The mean nearest-neighbour distance of SrCaSn2O6 (Fm-3m) as a function of pressure

Our task is to find the pressure that brings the mean nearest-neighbour distance of SrCaSn2O6 (Fm-3m) to 2.1624 Å, within 0.0020 Å. Each trial is a calculation with PBEsol, run in GPAW 26.7.0. The choice is restricted. Runs are possible at 0, 2.5, 5 and 7.5 GPa, and not at values in between.

The first run, at 0 GPa, gives 2.1848 Å. Here the result is too high. Since pressure usually brings the atoms closer together, we can tell where to look rather than guess. The next run uses 5 GPa, and it yields 2.1638 Å. That is close enough to 2.1624 Å, and we can stop here.